Thickness of a film with (10-10) faces required for a target mean nearest-neighbour distance in CdTe (wurtzite)

The thickness of a film with (10-10) faces that brings the mean nearest-neighbour distance of CdTe (wurtzite) to 2.7896 Å ± 0.0010 Å is sought, using MACE-MPA-0+D3(BJ) in MACE. Permitted settings for the runs are 4, 8.1, 12.1 and 16.2 Å. Intermediate values are not available.

A first calculation at 16.2 Å yields 2.8079 Å.

The first run already used a setting at the end of the range, and its value came out too high. That leaves only the settings on one side of it, so the next run uses 12.1 Å. It gives 2.8003 Å.

Not far enough yet. A run further on, at 8.1 Å, gives 2.7901 Å.

The result lies within the tolerance, and no further runs are needed.